Choosing from crystals with the cubic Laves structure by density of states near the Fermi level

Among 12 crystals with the cubic Laves structure, the aim is one with a density of states near the Fermi level of 0.281 states/eV per atom, within 0.030 states/eV per atom. Candidates are calculated one after another with PBEsol in SIESTA 5.4.2. Earlier calculations already give the volume per atom of every candidate. They are listed below.

| candidate | volume per atom (Å³) |
|---|---|
| LuRh2 | 16.75 |
| LuAl2 | 18.74 |
| NbCr2 | 13.54 |
| Zn2Ge | 15.85 |
| HfMo2 | 17.61 |
| HfNi2 | 13.16 |
| Au2Bi | 21.12 |
| ZrNi2 | 13.36 |
| LuNi2 | 14.06 |
| ZrZn2 | 15.96 |
| LaPt2 | 19.43 |
| NaAg2 | 20.19 |

Earlier results for crystals with the cubic Laves structure point to a rule that holds for most of them: a larger volume per atom goes with a lower density of states near the Fermi level. The candidates were picked on that basis. For Au2Bi, the first candidate, the result is 0.225 states/eV per atom. The value is too low, so a smaller volume per atom is needed. NaAg2, at 20.19 Å³, gives 0.267 states/eV per atom. This crystal is the one being sought, so the search ends after two runs.